Reaching a target volume per atom in InP (zinc blende) by adjusting the share of In replaced by Al

Which share of In replaced by Al gives InP (zinc blende) a volume per atom of 22.60 Å³, within 0.20 Å³? Calculations with PBEsol, carried out in GPAW 26.7.0, settle this. The accessible settings are limited to 0, 25, 50, 75 and 100 %.

The initial run is made at 0 % and gives 25.28 Å³. The opening run, at an outermost setting, returned a value above the target. All remaining candidates lie on one side of it. The search continues with 25 %, which gives 23.96 Å³. A linear estimate from the last two results points to about 51 %. The closest setting that can be used is 50 %. It yields 22.73 Å³. This result is within the tolerance. No further run is needed.